Here we look for a crystal among 10 crystals that contain zinc with a minimum optical phonon frequency of 171.29 cm⁻¹, within 6.00 cm⁻¹, calculating the minimum optical phonon frequency with LDA in VASP candidate by candidate.

Earlier calculations already give the bulk modulus for every candidate, as listed here.

```
candidate     structure  bulk modulus (GPa)
Zn4WO7            F-43m              172.41
LiZnN      half-Heusler              140.11
ZnSiN2              R3m              199.27
MgZn2CdO4          P3m1              137.60
ZnSnN2           P2_1/c              147.29
LiZnAs     half-Heusler               66.21
Zn2AsBr            P3m1               42.85
ZnCdHgS3           Imm2               73.09
ZnCdSb3I             Cc               33.68
Na2MgZn        P6_3/mmc               23.15
```

As a guide, earlier results show that crystals that contain zinc with a higher bulk modulus mostly have a higher minimum optical phonon frequency.

The first crystal calculated is MgZn2CdO4. Its minimum optical phonon frequency is 46.94 cm⁻¹.

To bring the value up, a crystal with a higher bulk modulus is needed. ZnSiN2, with a bulk modulus of 199.27 GPa, gives 168.53 cm⁻¹.

So this is the crystal in question, and the search stops after two runs.